# Selecting from crystals that contain aluminium by mean nearest-neighbour distance

The task is to find, among 10 crystals that contain aluminium, a crystal with a mean nearest-neighbour distance of 1.34 Å, within 0.03 Å. Each candidate is calculated in turn with LDA in VASP.

Below, each candidate is listed with its mean atomic mass, which we already know.

```
candidate            mean atomic mass (u)
Al5SbAs2P2 (I-4m2)                  46.85
NaAlH2CO5 (Imma)                    14.40
Al2PtIr (Heusler)                  110.32
Al2InP3 (P3m1)                      43.62
Ti2AlN (P6_3/mmc)                   34.18
Lu2YAlN (P4/mmm)                    95.97
Sc2AlBi3 (P-6m2)                   123.97
AlGa3P2N2 (Cmm2)                    40.76
TiAl3 (I4/mmm)                      32.20
Al2Ga4Sb3As3 (P3m1)                 76.91
```

Earlier results give us a hint for crystals that contain aluminium. Those whose mean atomic mass is higher mostly have a mean nearest-neighbour distance that is larger, so we pick candidates with that in mind. For Sc2AlBi3, the first candidate, we obtain 2.94 Å. Too high. We move to NaAlH2CO5, whose mean atomic mass is lower at 14.40 u, and get 1.34 Å. That matches the target of 1.34 Å, so this is the crystal we were looking for, found after two runs.